At which pressure does the volume per atom of Pt3Sn (Cu3Au type) reach 16.75 Å³, within 0.02 Å³? Calculations with PBE in CP2K 2026.2 answer this. Calculations are available only at 0, 2, 4 and 6 GPa.

The first result, at 0 GPa, is 16.93 Å³.

2 GPa comes next and gives 16.76 Å³. It was chosen because the value so far is too high and pressure lowers the volume per atom.

This meets the target of 16.75 Å³ within the tolerance after two runs.